Tuning the maximum zone-centre phonon frequency without LO shift of AlN (rock salt) through the biaxial strain in the (001) plane

This search seeks the biaxial strain in the (001) plane for which the maximum zone-centre phonon frequency without LO shift of AlN (rock salt) equals 582.5 cm⁻¹ within 8.0 cm⁻¹. All runs are r2SCAN+D3(BJ)-ATM calculations in the unnamed code. Only the settings -3.6, -2.4, -1.2 and 0 % are available for calculation.

Run 1 is at 0 % and gives 476.0 cm⁻¹. At the starting setting, which lies at one end of the range, the value came out too low. All remaining candidates lie on one side of this setting. Of these, -2.4 % was run next. Its result is 577.0 cm⁻¹. This is within the tolerance. The search is complete.